Consider 12 crystals of space group F222. Using PBEsol in GPAW, we calculate the mean nearest-neighbour distance candidate by candidate until one reaches 2.671 Å within 0.009 Å.

Each candidate is listed below together with its mean atomic mass, which is known beforehand.

\begin{tabular}{lr}
\hline
candidate & mean atomic mass (u) \\
\hline
ScTaGa2As2 & 85.9 \\
SrYPd4C4 & 65.0 \\
VSiGe & 50.6 \\
ScTaIn2As2 & 100.9 \\
TiSiGe & 49.5 \\
HfTaSi4 & 78.6 \\
ZrVGe4 & 72.1 \\
YTaGa2As2 & 93.2 \\
ZrTiSi4 & 41.9 \\
LuVGe4 & 86.1 \\
ZrWSi4 & 64.6 \\
TiTaSi4 & 56.9 \\
\hline
\end{tabular}

Among crystals of space group F222, earlier results show that a higher mean atomic mass mostly goes with a larger mean nearest-neighbour distance. This trend helps us decide which candidate to try next. We start with ZrVGe4, for which the calculation gives 2.642 Å. This is too low, so we turn to a crystal with a higher mean atomic mass: HfTaSi4, whose mean atomic mass is 78.6 u. It gives 2.582 Å. The step to HfTaSi4 went against the rule of thumb and away from the target. The mean atomic mass alone does not settle the matter, so we go on. Since the result is too low, we choose LuVGe4, whose mean atomic mass of 86.1 u is higher. The calculation gives 2.673 Å. This crystal is therefore the one we were looking for.